Which biaxial strain in the (0001) plane gives the wanted strain normal to the plane for WMoSe3S (P3m1)

The strain normal to the plane of WMoSe3S (P3m1) should come to -0.4 %, within 0.1 %. The question is which biaxial strain in the (0001) plane achieves this. Runs with PBE+D3(BJ) in VASP are used to find out. The search is limited to -2, -1, +1 and +2 %. Runs cannot be made at any other setting.

The search starts at +2 %. The result is -0.7 %. The value so far is too low. It is known that a crystal that is stretched in a plane usually gets thinner across it. The next setting is therefore +1 %. It gives -0.4 %. This is within the tolerance. The search ends.